At which pressure does MgZnO2 (P-6m2) attain a minimum direct gap of 1.956 eV, within a tolerance of 0.004 eV? Calculations with WC in Quantum ESPRESSO are used to answer this. Calculations are available only at the following settings: 0, 1.5, 3 and 4.5 GPa.

The search begins at 0 GPa, where the result is 1.894 eV. With the first run placed at the limit of the range and its value below the target, the choice of direction is fixed. The workflow proceeds to 1.5 GPa, for which the result is 1.925 eV.

The straight line through the two latest results crosses the target at about 3.0 GPa. Accordingly, the next run is made at 3 GPa, the closest available setting. It gives 1.955 eV. The deviation from 1.956 eV is within the tolerance. The search is therefore complete after three runs.